Among 16 crystals of space group P2/m, I look for one with a density of 5.889 g/cm³, allowing 0.400 g/cm³ either way. Each candidate is calculated separately with PBE in Quantum ESPRESSO 7.5. As a guide, here is the known mean atomic mass of each candidate.

| candidate | mean atomic mass (u) |
|---|---|
| Ni4HCl | 45.21 |
| Ni3Pt | 92.79 |
| Al5Hg | 55.92 |
| Al3Cu5 | 49.83 |
| FeCo3Ni4 | 58.43 |
| SrCaAl4Si4 | 34.80 |
| CoCu2Pt | 95.28 |
| MnFeCo2 | 57.16 |
| MgAl5 | 26.54 |
| Si3Ge | 39.22 |
| LaAlGaAu3 | 137.75 |
| Sc2AlInN4 | 35.97 |
| Ni3Ag3Au2Sn4 | 114.04 |
| SiGe3O8 | 31.16 |
| TaNbW2 | 160.38 |
| Co3Cu5 | 61.82 |

I choose the next candidate using a trend from earlier results: in crystals of space group P2/m, a higher mean atomic mass mostly comes with a higher density. For LaAlGaAu3, the first crystal I calculate, the result is 11.231 g/cm³. Too high, so the next candidate should have a lower mean atomic mass. I pick Ni3Pt, with 92.79 u, which gives 12.392 g/cm³. For Ni3Pt the result went against the rule of thumb and away from the target. This tells me that more than the mean atomic mass matters, and I go on with the search. To bring the value down, I go to a crystal with a lower mean atomic mass: MgAl5 (26.54 u). It gives 2.529 g/cm³. A linear estimate based on the last two results points to a mean atomic mass of about 49.11 u. With 49.83 u, Al3Cu5 is the closest candidate left. It gives 6.420 g/cm³. From the last two results, a straight line suggests a mean atomic mass near 46.65 u. I take Ni4HCl, the nearest of those left at 45.21 u, and obtain 6.089 g/cm³. With this crystal I have found the one with 5.889 g/cm³, after five runs in all.